**Adjusting pressure to reach a set density for BN (R3m)**

GFN1-xTB calculations in tblite are used to find at which pressure the density of BN (R3m) equals 2.583 g/cm³, within 0.020 g/cm³. Calculations can be carried out only at the following settings: 0, 1.5, 3 and 4.5 GPa.

The search starts at 0 GPa, which gives 2.229 g/cm³. So far the result is too low, and pressure raises the density. This points to 1.5 GPa as the next setting, which yields 2.425 g/cm³. The last two runs, joined by a straight line, put the target near 2.7 GPa. 3 GPa is the closest available setting and gives 2.535 g/cm³. A run further on, at 4.5 GPa, follows because the last step went the right way but stopped short. It gives 2.616 g/cm³. Since 3 GPa and 4.5 GPa are adjacent settings whose results enclose the target of 2.583 g/cm³, no further setting can be tried, and neither result is within the tolerance. The closest value is 2.616 g/cm³, from 4.5 GPa. By linear interpolation, the target would be reached at about 3.9 GPa.

All runs described above are listed below in the order in which they were made.

```
pressure (GPa)  density (g/cm³)
0                         2.229
1.5                       2.425
3                         2.535
4.5                       2.616
```